Task: among 11 crystals that contain ruthenium, find one with a density of states near the Fermi level of 0.9 states/eV per atom (tolerance 0.1 states/eV per atom). Method: PBEsol, in Quantum ESPRESSO, one candidate per run.

Already available for all candidates is the mean atomic mass:

```
candidate          mean atomic mass (u)
Ni2PdRuGe4 (Pm)                   76.92
Ru2B3 (P6_3/mmc)                  46.91
KLaHfRuO6 (F-43m)                 55.36
Co8NiRu (P3m1)                    63.12
ZrRuPb2O6 (Fm-3m)                 70.27
RuSiGe (P4/nmm)                   67.26
Ni3Pt2Ru3 (P4mm)                 108.68
LaRuSi (P4/nmm)                   89.36
RuPbO3 (Cmcm)                     71.25
Fe3RuSn4 (R3)                     92.93
TiRu6W (P4/mmm)                  104.77
```

The choice is guided by earlier results for crystals that contain ruthenium, in which those with a higher mean atomic mass mostly also have a higher density of states near the Fermi level.

First, ZrRuPb2O6. Result: 0.3 states/eV per atom.

Since the last result is too low, the next candidate has a higher mean atomic mass: TiRu6W, at 104.77 u, giving 1.2 states/eV per atom.

The linear estimate for the mean atomic mass is about 93.27 u, and of the remaining candidates Fe3RuSn4 comes nearest, with 92.93 u. It gives 1.0 states/eV per atom.

The result matches the target 0.9 states/eV per atom, so this is the crystal looked for. The search stops after three runs.